The question here is at which strain along [001] under uniaxial stress the density of Sc2GeTe2Se2 (Imm2) reaches 5.15 g/cm³, within 0.01 g/cm³. Calculations with PBE in VASP 6.6.1 are used to answer it. The available settings are limited to -3.6, -2.4, -1.2 and 0 %, and no runs are possible between or beyond them.

At 0 %, the first calculation gives 5.10 g/cm³.
The value so far is too low. Since stretching a crystal usually lowers its density, the next run moves to −1.2 %, which gives 5.15 g/cm³.
This meets the target: at −1.2 %, the value is 5.15 g/cm³. In total, two runs were needed.